Searching films with (100) faces that contain oxygen for a wanted electron affinity

Using HSE06 in VASP 6.6.1, we calculate the electron affinity of 11 films with (100) faces that contain oxygen one by one until we find an electron affinity of 4.530 eV within 0.200 eV. The crystal structures had been relaxed with PBE before these calculations.

Previous calculations have already given the band gap of all candidates, summarised below.

\begin{tabular}{lrrr}
\hline
candidate & crystal structure & film & band gap (eV) \\
\hline
ZrO2(100) & P4\_2/nmc & 12.7 Å & 4.89 \\
ScAlO3(100) & C2/m & 12.5 Å & 6.06 \\
SnSiO4(100) & I-4 & 5.3 Å & 4.19 \\
SrBiBrO2(100) & Cmcm & 5.9 Å & 3.57 \\
HfTiO4(100) & P2\_1 & 9.9 Å & 3.87 \\
AlInO3(100) & C2/m & 12.8 Å & 3.93 \\
VAlO4(100) & I-4m2 & 7.4 Å & 2.73 \\
Zr3Hf2O10(100) & – & 9 Å, Hf at the surface & 4.49 \\
PbSbBrO2(100) & I4mm & 3.9 Å & 3.49 \\
SnO2(100) & rutile & 12.1 Å & 2.73 \\
Zr2Ti2SO7(100) & – & 8 Å, S at the surface & 4.19 \\
\hline
\end{tabular}

What we know from films with (100) faces that contain oxygen is that a larger band gap tends to come with a smaller electron affinity. The choice of candidates follows from this.

The first candidate is Zr2Ti2SO7(100), and its electron affinity comes out as 3.986 eV. The result is below target, so HfTiO4(100), with a smaller band gap of 3.87 eV, is next. It gives 4.431 eV. This is the crystal that meets the target of 4.530 eV, so the search is complete.